## Reaching a chosen in-plane stress in V2GaC (P6_3/mmc) by adjusting biaxial strain in the (10-10) plane

The question here concerns V2GaC (P6_3/mmc): what biaxial strain in the (10-10) plane brings its in-plane stress to -11.369 GPa, give or take 1.000 GPa? Calculations with HSEsol, carried out in the unnamed code, provide the answer. The calculations, however, can only be carried out at -2.4, -1.2, +1.2 and +2.4 %, and at no other settings.

A first calculation at +1.2 % returns 5.249 GPa. The result up to this point is too high. It is known that more stretching needs more tensile stress, so the setting has to be shifted accordingly, and with -1.2 % the calculation gives -5.711 GPa. If the last two results are joined by a straight line, the target falls at about -2.4 %. The closest setting on offer is -2.4 %, which gives -11.880 GPa. Since this is within the tolerance, no further runs are needed, and the search ends after three runs.